Which of 11 crystals of two elements has an elastic constant C13 of 147.4 GPa, within 5.0 GPa? The elastic constant C13 is calculated for one candidate at a time with PET-OMat-S in UPET. The table below lists the volume per atom for each candidate. These values come from earlier calculations.

| candidate | volume per atom (Å³) |
|---|---|
| Ni3Pd (P-6m2) | 12.130 |
| Ag3Se2 (P-42_1m) | 23.724 |
| Al2Se3 (R-3c) | 21.071 |
| Cr3P (I-42m) | 11.454 |
| Si3Ge (P3m1) | 21.147 |
| WN (NiAs type) | 10.202 |
| ZrIn8 (I4/mmm) | 25.559 |
| CoAg (NiAs type) | 14.533 |
| Al3Co4 (I4/mmm) | 12.194 |
| Na3P (P6_3/mmc) | 23.640 |
| HgP2 (P4_32_12) | 23.843 |

Earlier results for crystals of two elements show that those with a larger volume per atom mostly have a lower elastic constant C13. This rule guides the choice of the next candidate.

Candidate 1 is CoAg, with a calculated elastic constant C13 of 72.2 GPa. To raise the result, we choose a smaller volume per atom. The candidate WN (10.202 Å³) gives 316.0 GPa. Linear estimate: a volume per atom of about 13.197 Å³. Nearest candidate left: Al3Co4, with 12.194 Å³. Result: 120.8 GPa. From the last two results, a straight line points to a volume per atom near 11.923 Å³. Ni3Pd is nearest among those left, with 12.130 Å³, and gives 126.3 GPa. Too low. Following the rule of thumb, we pick Cr3P, with a smaller volume per atom of 11.454 Å³. The result is 144.7 GPa. So the answer is Cr3P, with 144.7 GPa, found after five runs.